### Crystals of two elements screened by density

This search looked for a crystal among 10 crystals of two elements whose density came to 5.455 g/cm³ within 0.400 g/cm³, calculating each candidate in turn with WC in GPAW.

The mean atomic mass was already known for every candidate, as listed below.

| candidate | structure | mean atomic mass (u) |
|---|---|---|
| Al5Mo | R32 | 38.48 |
| CdCl2 | rutile | 61.10 |
| Ag3P | ReO3 type | 88.65 |
| NbPb2 | P6_222 | 169.10 |
| ZrZn3 | Cu3Au type | 71.84 |
| Ru3W | P6_3/mmc | 121.76 |
| LaZn | CsCl type | 102.14 |
| MgB2 | P6/mmm | 15.31 |
| LiMg | P4/mmm | 15.62 |
| MnAg3 | Cu3Au type | 94.64 |

Among crystals of two elements, a higher mean atomic mass had mostly gone with a higher density in earlier results, and the candidates were chosen accordingly.

The search started with LiMg, for which the result was 1.288 g/cm³. The result fell short of the target, and CdCl2, whose mean atomic mass was 61.10 u, was chosen for its higher mean atomic mass. It gave 4.083 g/cm³. A straight line through the last two results put the target at a mean atomic mass of about 83.43 u. Of the remaining candidates, Ag3P (88.65 u) came nearest and gave 5.568 g/cm³. This was the crystal that had been looked for, and the search ended.